For Al5InN6 (P31m), we vary the biaxial strain in the (0001) plane until the in-plane stress matches -13.22 GPa within 1.00 GPa. All runs use PBE in the unnamed code. The available settings are limited to -3, -1.5, +1.5 and +3 %.

The search begins at +3 %, which gives 10.61 GPa. We know that more stretching needs more tensile stress. As the present value is too high, the search continues with -1.5 % and obtains -6.39 GPa. The last two runs define a straight line that meets the target at about -3.3 %. We therefore calculate at -3 %, the nearest option, which gives -13.52 GPa. The search therefore ends after three runs, since the result falls within the tolerance.